This section locates the shear strain between [010] and [100] at which the calculated mean nearest-neighbour distance of Si3GeO8 (Immm) equals 1.7868 Å, within 0.0020 Å. All runs use rigid-ion Morse in LAMMPS. Runs can be carried out only at 0, +2.25, +4.5 and +6.75 %, with no intermediate settings.

The first run, at 0 %, gives 1.8241 Å.

The first run used a setting at one end of the available range and gave a value above the target, so only settings on one side remain. The next run, at +4.5 %, gives 1.8007 Å.

From a straight line through the last two runs, the target lies near +7.2 %. Running at the nearest setting, +6.75 %, yields 1.7870 Å.

This lies within the tolerance, and the search ends after three runs.

The complete sequence of runs is given in the table below.

```
strain (%),mean nearest-neighbour distance (Å)
0,1.8241
4.5,1.8007
6.75,1.7870
```